A search over share of Cd replaced by Zn for the wanted density of HgCdTe2 (P3m1)

Take HgCdTe2 (P3m1). We change its share of Cd replaced by Zn until the density is 6.91 g/cm³, within 0.01 g/cm³. The calculations are PBEsol, done in Quantum ESPRESSO. Nothing between the listed points is computed. The available settings are 0, 25, 50, 75 and 100 %.

The first run is at 75 %. It gives 6.89 g/cm³.
The result is too low. We need a second point to see the trend. At 100 % we get 6.91 g/cm³.
That is close enough to the target. The search took two runs.